For Mo2TeSe3 (P3m1), a band gap of 0.579 eV is targeted, with a tolerance of 0.008 eV. The biaxial strain in the (0001) plane is varied, and each setting is calculated with PBE in GPAW. Structural relaxation preceded these calculations and was done with PBE+D3(BJ). Runs could be carried out at -2.4, -1.2, 0, +1.2 and +2.4 % and at no other setting.

The first run, at 0 %, gives 0.563 eV. The value falls short of the target. A second setting, +1.2 %, is tried to see how the result responds. It gives 0.535 eV. Following a straight line through the two latest results, the target should lie near -0.7 %. The run is made at -1.2 % and yields 0.602 eV. The search ends without a setting that meets the target. The results for the neighbouring settings -1.2 % and 0 % enclose the target of 0.579 eV. Both lie outside the tolerance. The better of the two is 0 %, which gives 0.563 eV. Interpolating linearly between them gives about -0.5 % for the target.

All runs are collected in the following table. They appear in the order in which they were carried out.

| strain (%) | band gap (eV) |
|---|---|
| 0 | 0.563 |
| 1.2 | 0.535 |
| -1.2 | 0.602 |